## Uniaxial stress of WMo3S8 (P-6m2) as a function of strain along [11-20] under uniaxial stress

We asked at which strain along [11-20] under uniaxial stress the uniaxial stress of WMo3S8 (P-6m2) reaches -1.906 GPa, to within 0.300 GPa, and answered this with PET-OMAD-S+D3(BJ) calculations in UPET. Runs could be performed only at -1.5, -0.75, +0.75 and +1.5 %.

We started at -1.5 %, which gives -3.527 GPa. At this point the value is too low. It is known that more stretching needs more tensile stress. Following this, we chose +0.75 %, which gives 1.678 GPa. The linear estimate based on the last two runs is about -0.80 %. At -0.75 %, the nearest setting available, the result is -1.717 GPa. This is within the tolerance, so the search is complete.